Which of 12 films that contain indium had a work function of 4.35 eV, to within 0.07 eV, was determined by calculating one candidate at a time with PBE in VASP. Values of the mean nearest-neighbour distance, taken from earlier calculations, were available for all candidates and are listed below.

| candidate | crystal structure | film | mean nearest-neighbour distance (Å) |
|---|---|---|---|
| GaInPt(110) | half-Heusler | 4.4 Å | 2.5841 |
| Na3In2Hg4(10-10) | – | 14 Å, In at the surface | 3.1008 |
| Sr2In7(111) | – | 10 Å, Sr at the surface | 3.2247 |
| InAuSb2(11-20) | R3m | 9.0 Å | 2.7181 |
| NaIn(001) | Fd-3m | 3.7 Å | 3.1463 |
| In3Ag2(001) | – | 12 Å, Ag at the surface | 3.0299 |
| In3BiAs2(100) | – | 7 Å, As at the surface | 2.8068 |
| InPbTe2(11-20) | R-3m | 6.8 Å | 3.0916 |
| InBi(100) | P4/nmm | 7.4 Å | 3.2525 |
| Lu2In3N5(001) | Immm | 8.3 Å | 2.3036 |
| InPdSn(11-20) | P3m1 | 6.8 Å | 2.6855 |
| InAs(010) | rock salt | 12.3 Å | 2.7863 |

Earlier results for films that contain indium had shown that those with a larger mean nearest-neighbour distance mostly had a smaller work function. This guided the choice of candidates. The first candidate, InAs(010), gave a work function of 4.67 eV. Since the value was above the target, the search moved to a larger mean nearest-neighbour distance with In3BiAs2(100), at 2.8068 Å, which gave 4.39 eV. With this result, the crystal that had been sought was found after two runs.